**Matching a wanted effective electron mass within crystals that contain scandium: a computational search**

Using GPAW with PBEsol, we calculate the effective electron mass of 9 crystals that contain scandium, one at a time, until one reaches 0.335 mₑ within 0.030 mₑ. Before the calculations, the structures were relaxed using PBE. From earlier calculations, the candidates have the following values of minimum direct gap.

| candidate | structure | minimum direct gap (eV) |
|---|---|---|
| Lu2ScAlO6 | P-6m2 | 2.83 |
| ScAlGa2N4 | Pm | 2.62 |
| LaLuSc2O6 | R32 | 3.70 |
| ScGaN2 | P3m1 | 2.17 |
| Y3Sc2GaN6 | P3m1 | 0.98 |
| ScGaInN3 | P3m1 | 0.89 |
| Y3Sc2InN6 | P3m1 | 0.99 |
| ScNbSi2O8 | I-4m2 | 2.98 |
| ScTaPb2O6 | Pmm2 | 2.65 |

For crystals that contain scandium, earlier results suggest that the effective electron mass is mostly larger where the minimum direct gap is larger, and the search follows this trend.

Starting with ScNbSi2O8, we obtain an effective electron mass of 1.945 mₑ. The value is above the target. The next candidate should have a smaller minimum direct gap. Y3Sc2GaN6 has 0.98 eV, and it gives 0.270 mₑ. A straight line through the last two results puts the target at a minimum direct gap of about 1.06 eV. The closest remaining candidate is Y3Sc2InN6 (0.99 eV), which gives 0.333 mₑ. With this result the crystal meets the target of 0.335 mₑ, and we stop after three runs.